At which isotropic strain does the volume per atom of W (bcc) come to 18.1 Å³, within 0.2 Å³? We answer this with r2SCAN runs in the unnamed code. The setup allows runs at -5.83, -2.54, -0.74, 0 and +4.51 % and at no other settings.

The run at 0 % gives 15.9 Å³.
The current value is too low. Because a stretched lattice has more volume per atom, the search continues with +4.51 % and gets 18.2 Å³.
This meets the target of 18.1 Å³, so no further runs are needed.